# Dependence of the volume per atom of H4NF (P6_3mc) on the biaxial strain in the (0001) plane

The aim is to find the biaxial strain in the (0001) plane at which the volume per atom of H4NF (P6_3mc) reaches 9.543 Å³, within 0.006 Å³. Calculations with LDA in the unnamed plane-wave code are used to answer this. Calculations are available only at the settings -1, -0.5, 0, +0.5 and +1 %.

The search begins at 0 %, where the result is 9.573 Å³.

It is established that stretching a crystal usually gives it more volume. Since the value so far is too high, the search moved to -1 %, where the calculation gave 9.509 Å³.

A linear estimate from the last two results places the target near -0.47 %. The closest setting that can be used is -0.5 %, and it yields 9.541 Å³.

Since this value is within the tolerance of the target value, no further runs are needed.